Locating a crystal with a given substitution energy among mercury-doped crystals

Among 12 mercury-doped crystals, which one has a substitution energy of 5.8 eV, to within 0.2 eV? Each candidate is calculated in turn with r2SCAN, using the unnamed code. Earlier calculations have already provided the change in volume per atom for all the candidates, which are listed here.

```
candidate   crystal structure                      defect  change in volume (%)
GaCu6Sn                 P-6m2  Hg-doped, cell of 48 atoms                 0.953
AlFe3                   Fm-3m  Hg-doped, cell of 32 atoms                 2.101
LaGaO3                   R-3c  Hg-doped, cell of 30 atoms                 4.808
TiZnO3                    R-3  Hg-doped, cell of 40 atoms                 2.366
ZnSiP2                  I-42d  Hg-doped, cell of 40 atoms                 1.139
ZrHfAl4C5                 R3m  Hg-doped, cell of 33 atoms                 2.695
AlGaO3                    R-3  Hg-doped, cell of 40 atoms                 2.901
Al2Ga4As5N                 Pm  Hg-doped, cell of 24 atoms                 1.515
Ga3InSb4                  R3m  Hg-doped, cell of 32 atoms                 0.814
CdSe              zinc blende  Hg-doped, cell of 32 atoms                 0.168
GaAs                 wurtzite  Hg-doped, cell of 36 atoms                 1.099
GaAlSb2                 I-42d  Hg-doped, cell of 40 atoms                 0.620
```

For mercury-doped crystals, previous calculations suggest that the change in volume per atom and the substitution energy tend to rise together. We choose the next candidate on that basis.

The search begins with Hg-doped AlGaO3, for which the result is 7.0 eV.

Since the value is too high, we try Hg-doped TiZnO3, whose change in volume per atom is smaller at 2.366 %. The result is 3.3 eV.

The last two results, joined by a straight line, point to a change in volume per atom near 2.727 %. We therefore try Hg-doped ZrHfAl4C5 (2.695 %), the nearest remaining candidate, and obtain 5.8 eV.

This is the crystal we were looking for, so the search stops here.